# Target mean nearest-neighbour distance among crystals of space group Pm

Target: a mean nearest-neighbour distance of 1.7772 Å ± 0.0300 Å, sought among 12 crystals of space group Pm. Each candidate is a separate PBE calculation in VASP 6.6.1. Known values of mean atomic mass for all candidates:

| candidate | mean atomic mass (u) |
|---|---|
| TaNbSb2O10 | 48.38 |
| Ti2WMoSi4 | 60.98 |
| NiPdPt6Si8 | 97.52 |
| Zr3MoSi4 | 60.25 |
| ZnBe2Al2Pd | 40.63 |
| TaNb5S4O4 | 59.84 |
| Ca4SeS3O12 | 26.37 |
| Ge2BiSb3Te8 | 124.31 |
| HfPt3Si4 | 109.51 |
| MnFe4Co3Pt2 | 84.53 |
| ScGa2BN4 | 31.41 |
| AlGa3As2P2 | 55.99 |

The choice was guided by earlier results for crystals of space group Pm: where the mean atomic mass is higher, the mean nearest-neighbour distance is mostly larger as well. AlGa3As2P2 is calculated first and gives 2.4052 Å. With the result too high, the next choice is Ca4SeS3O12, which has a lower mean atomic mass (26.37 u). The calculation gives 1.7541 Å. That matches 1.7772 Å closely enough, so the search stops after two runs.